At which pressure does the lattice parameter a of MgPbSeS (R3m) reach 4.0006 Å, within 0.0100 Å? This section answers the question with PBE calculations in Quantum ESPRESSO. Calculations are available only at 0, 2, 4 and 6 GPa.

The initial run is made at 0 GPa and gives 4.1714 Å. It is known that pressure usually shortens the lattice parameters. Given a result that is too high, the search continued with 4 GPa, which gave 4.0334 Å.

Moving further in the same direction, to 6 GPa, gives 3.9762 Å. The neighbouring settings 4 GPa and 6 GPa give results on either side of 4.0006 Å, both outside the tolerance. No setting in the search satisfies it. The best available is 6 GPa, with 3.9762 Å, while a linear estimate puts the target at about 5.1 GPa.

The table below lists all runs described above in the order in which they were carried out.

| pressure (GPa) | a (Å) |
|---|---|
| 0 | 4.1714 |
| 4 | 4.0334 |
| 6 | 3.9762 |